The question here is which of 11 crystals that contain lithium has a density of 8.902 g/cm³, within 0.200 g/cm³. We calculate the density for one candidate at a time, using LDA in GPAW.

Each candidate's mean atomic mass is already available and is shown in the table.

| candidate | mean atomic mass (u) |
|---|---|
| LiInGe (half-Heusler) | 64.8 |
| Li2AlPt (F-43m) | 59.0 |
| LiHg (CsCl type) | 103.8 |
| Li3Ag (Fm-3m) | 32.2 |
| LiZnCu2 (Heusler) | 49.9 |
| LiTaO3 (R3c) | 47.2 |
| CsLiBr2 (P4/mmm) | 74.9 |
| Li2SbPO6 (R-3) | 26.3 |
| LiCu2Ge (Heusler) | 51.7 |
| LiAg3 (Cmmm) | 82.6 |
| LiBSe2 (P3m1) | 43.9 |

For crystals that contain lithium, earlier calculations show that the density is mostly higher where the mean atomic mass is higher. We made use of this trend when choosing candidates.

The first candidate is LiBSe2, and its density comes out as 4.249 g/cm³.

The last result falls short, so we go to LiAg3, where the mean atomic mass is higher (82.6 u). The calculation gives 8.860 g/cm³.

That matches the target of 8.902 g/cm³, and the search stops after two runs.